# Picking a crystal from crystals that contain aluminium by its minimum direct gap

Calculations with r2SCAN in the unnamed plane-wave code, one candidate at a time, are used to find which of 13 crystals that contain aluminium has a minimum direct gap of 3.78 eV, allowing 0.10 eV.

The table below gathers the mean nearest-neighbour distance of each candidate, taken from earlier calculations.

```
candidate          mean nearest-neighbour distance (Å)
AlIn2BN4 (Cm)                                     1.79
YAlCO (P6_3mc)                                    2.00
NbAlO4 (Pnc2)                                     1.88
Al5Sb3As2 (Imm2)                                  2.53
AlSe (Pnnm)                                       2.43
Al2In2P3N (Pmm2)                                  2.21
Al2BiAs (P-4m2)                                   2.56
AlGa3P4 (P-43m)                                   2.36
Al2O3 (Pna2_1)                                    1.80
AlBiO3 (P6_3/mmc)                                 1.96
YAl2N3 (Immm)                                     2.07
AlInP2 (R3m)                                      2.43
Al3Ga2InAs6 (Pm)                                  2.46
```

For crystals that contain aluminium, previous calculations show that those with a larger mean nearest-neighbour distance usually have a smaller minimum direct gap, and the search makes use of this trend. The first candidate is AlBiO3, and its minimum direct gap comes out at 2.02 eV. The value lies below the target. A smaller mean nearest-neighbour distance is needed, and Al2O3, with 1.80 Å, gives 5.99 eV. A linear estimate places the target at a mean nearest-neighbour distance of around 1.89 Å, so the next candidate is NbAlO4, whose mean nearest-neighbour distance is 1.88 Å. It gives 3.76 eV. With that, the target of 3.78 eV is met within the tolerance, and the search has found its crystal after three runs.